## Setting the refractive index of Ga2TeS2 (I4_1md) by variation of share of Ga replaced by Al

Target for this series: a refractive index of 2.54 for Ga2TeS2 (I4_1md), within 0.01, by adjusting the share of Ga replaced by Al. Calculations are done with PBEsol in the unnamed plane-wave code. Only the settings 0, 25, 50, 75 and 100 % were available for the calculations.

Starting at 25 %, the calculation yielded 2.58.

The value exceeds the target, and one run alone does not indicate the direction. A second run at 50 % gave 2.54. The target is thus met within the tolerance, and the search concludes.